**The biaxial strain in the (0001) plane at which GaIn3Se2S2 (P3m1) reaches a given effective hole mass**

Target: an effective hole mass of 0.23 mₑ for GaIn3Se2S2 (P3m1), within 0.01 mₑ. Variable: biaxial strain in the (0001) plane. Method: PBE+D3(BJ) in GPAW 26.7.0 with local orbitals. The calculations can be done at -3, -2, -1 and 0 % and at no other setting.

Start at -3 %. Result: 0.31 mₑ. A value that is too high at an end setting leaves one direction open. The search takes that direction. -1 % gives 0.23 mₑ. That meets the tolerance, and the search stops after two runs.